The task is to locate the share of N replaced by P for which the mean nearest-neighbour distance of AlBN2 (P-4m2) equals 1.748 Å, with a tolerance of 0.020 Å. All runs use r2SCAN+D3(BJ) in VASP. Because the runs were restricted to 0, 25, 50, 75 and 100 %, intermediate settings are not considered here.

At 100 %, the initial calculation yields 2.110 Å. Because the opening run at the extreme end of the range already produced a value above the target, the search could move in one direction only. At 50 % the result was 1.804 Å. The last step moved in the right direction but not far enough. A run further on, at 25 %, gives 1.744 Å. With this value inside the tolerance, no further runs are needed.